### Pressure required for a target maximum zone-centre phonon frequency without LO shift in SiGe (zinc blende)

Calculations with PBEsol, carried out in GPAW, were used to determine the pressure at which the maximum zone-centre phonon frequency without LO shift of SiGe (zinc blende) equals 427.96 cm⁻¹ within 0.90 cm⁻¹. Results exist for the settings 0, 1, 2, 3 and 4 GPa only. Intermediate settings were not computed.

At 2 GPa, the initial calculation yields 419.22 cm⁻¹. This is below the target. Since one run does not show which direction to take, a second run is made at 0 GPa, giving 409.54 cm⁻¹. A linear estimate from the last two results places the target near 3.8 GPa. The closest setting, 4 GPa, gives 428.19 cm⁻¹. This value lies within the tolerance of the target, and the search stops after three runs.